Finding the biaxial strain in the (0001) plane that gives Zr3Ge3N8 (R3) the wanted volume per atom

For Zr3Ge3N8 (R3), the volume per atom should come to 12.580 Å³, within 0.040 Å³, and the task is to find the biaxial strain in the (0001) plane that does this. Calculations are made with PET-MAD-S 1.6 in UPET 0.3.1. The setup allows runs at -2, -1, 0, +1 and +2 %, with no settings in between or beyond these.

First run: at +2 %, the value is 12.988 Å³. The value so far is too high. Since stretching a crystal usually gives it more volume, the next run moves to 0 %, which gives 12.574 Å³. This meets the target of 12.580 Å³ within the tolerance, which ends the search. An interpolation between runs gives about +0.03 % for exactly 12.580 Å³.